At which strain along [110] under uniaxial stress does the maximum zone-centre phonon frequency without LO shift of TiN (rock salt) reach 542.62 cm⁻¹, within 3.00 cm⁻¹? This is answered here by calculations with PBEsol in the unnamed plane-wave code. For reference, the available settings are -3.6, -2.4, -1.2 and 0 %, and no others.

The first run, at 0 %, gives 536.22 cm⁻¹.
Since the first run already used the outermost setting and fell short, only one side of the range is left to try. With -2.4 %, the value comes out at 564.63 cm⁻¹.
With the target bracketed by -2.4 % and 0 %, the next setting is -1.2 %. It yields 551.02 cm⁻¹.
No setting meets the target of 542.62 cm⁻¹. The neighbouring settings -1.2 % and 0 % give results on either side of it, and both fall outside the tolerance. Of these, 0 % comes closest at 536.22 cm⁻¹. Interpolating linearly, the target would be reached at about -0.5 %.